### The strain along [100] under uniaxial stress at which SbBr3 (C2/m) reaches a target volume per atom

This section records a search for the strain along [100] under uniaxial stress that brings the volume per atom of SbBr3 (C2/m) to 33.26 Å³, with a tolerance of 0.02 Å³. All runs use PBE+D3(BJ) in SIESTA. Calculations are available only at the following settings: -2.4, -1.6, -0.8 and 0 %.

A first calculation at 0 % gives 33.46 Å³. The next run uses −0.8 % and gives 33.36 Å³. This choice follows from the value so far being too high, since stretching a crystal usually gives it more volume. The last two runs, joined by a straight line, point to about −1.60 %. The nearest setting that can be used is −1.6 %, giving 33.25 Å³. As this falls within the tolerance, the search is complete.